Search for the pressure that gives TaVO5 (I4mm) a target band gap

The question is at which pressure the band gap of TaVO5 (I4mm) reaches 0.145 eV, within 0.020 eV. Calculations with PBE in SIESTA answer it. Each crystal structure was first relaxed with PBEsol. The present values were calculated afterwards. No runs can be made at settings other than 0, 5, 10 and 20 GPa.

The search starts at 5 GPa. The result is 0.207 eV.

The result lies above the target. The direction of change is not yet known. A second run follows at 20 GPa. It gives 0.573 eV.

The last step went the wrong way. The next run is at 0 GPa, on the other side. It gives 0.148 eV.

The target of 0.145 eV is met within the tolerance. The search stops here.